**Searching among crystals of space group I-4m2 for a prescribed band gap**

Which of 16 crystals of space group I-4m2 attains a band gap of 2.2 eV, within a tolerance of 0.2 eV? Candidates are calculated in turn, at the mBJ level in VASP 6.6.1. Structural relaxation had been carried out in advance with PBEsol.

Each candidate's mean atomic mass is known from the outset and appears in the table that follows.

| candidate | mean atomic mass (u) |
|---|---|
| Cd3Hg2Se5 | 113 |
| LuYP2O8 | 38 |
| GeBiSbSe4 | 103 |
| ScNbSiGeO8 | 31 |
| Al2InSbP2 | 59 |
| HfSiO4 | 45 |
| HfTiSiGeO8 | 38 |
| Al5As2P3 | 38 |
| Zn2CdSe2S | 72 |
| Zn4CdTe5 | 101 |
| Pb5TeS4 | 129 |
| Ga2InN3 | 49 |
| GeBiSbTe4 | 131 |
| ZrSi2SnO8 | 33 |
| ScTaSiGeO8 | 38 |
| GeBi2Te4 | 143 |

In earlier results for crystals of space group I-4m2, the mean atomic masses and band gaps have mostly moved in opposite directions, a higher mean atomic mass usually meaning a smaller band gap. The selection follows this pattern.

The first candidate is GeBiSbSe4, whose band gap comes out at 0.0 eV.

The next candidate, Zn2CdSe2S, has a lower mean atomic mass, namely 72 u, since the last result was too low. Its value is 2.6 eV.

To lower the result, a candidate with a higher mean atomic mass is needed, and Zn4CdTe5 (101 u) is calculated next, giving 2.3 eV.

As the value lies within the tolerance of the target, this crystal is the one sought, found after three runs.